At what biaxial strain in the (001) plane does the volume per atom of ScHf2Nb (Pmm2) reach 21.72 Å³, to within 0.03 Å³? We answer this with calculations using PBE in VASP. Only the settings -1.5, -0.75, 0, +0.75 and +1.5 % are open to calculation, and no values in between can be tried.

We begin at 0 % and obtain 21.56 Å³. So far the value is too low. Physics gives a clear hint here: stretching a crystal usually gives it more volume. Following that hint, we move to +0.75 % and obtain 21.73 Å³. That is close enough to the target of 21.72 Å³, so we stop.